Screening crystals of the NiAs type for volume per atom

Which of 14 crystals of the NiAs type has a volume per atom of 29.034 Å³, within 0.700 Å³? The volume per atom is calculated with LDA in VASP 6.6.1, one candidate at a time. The mean atomic mass is already known for each candidate:

```
candidate  mean atomic mass (u)
PdTe                        117
PdSb                        114
GeSn                         96
SbI                         124
CrP                          41
LaS                          85
CoTe                         93
AlI                          77
InI                         121
SiGe                         50
NiSe                         69
PdSi                         67
GeSb                         97
SiSn                         73
```

Earlier data on crystals of the NiAs type show that the volume per atom is mostly larger where the mean atomic mass is higher. This holds for crystals of the NiAs type and directs the search.

A first calculation for SiGe yields 17.496 Å³.

Too low, so the search moves to a higher mean atomic mass. CoTe, with 93 u, gives 16.359 Å³.

The result for CoTe moved away from the target, against the rule of thumb. So the mean atomic mass is not all that counts, and the search goes on. With the value too low, the next candidate is SbI, with a higher mean atomic mass (124 u). It yields 28.987 Å³.

This is the crystal sought. The search took three runs.